**Tuning the shear strain between [001] and [110] to reach a chosen maximum zone-centre phonon frequency without LO shift in AlNi (CsCl type)**

Take AlNi (CsCl type). We change its shear strain between [001] and [110] until the maximum zone-centre phonon frequency without LO shift is 348.1 cm⁻¹, within 2.0 cm⁻¹. The calculations are HSEsol, done in the unnamed plane-wave code. The catch is that runs exist for 0, +2.25, +4.5 and +6.75 % and for nothing in between.

The search begins at +2.25 %, which gives 316.2 cm⁻¹. Too low. With only one point, the direction is unclear. A second run at 0 % gives 300.6 cm⁻¹. Use the last two points for a linear estimate. That gives about +6.9 %. The available setting nearest to it is +6.75 %, with 349.0 cm⁻¹. This meets the target 348.1 cm⁻¹ within the tolerance. No more runs are needed.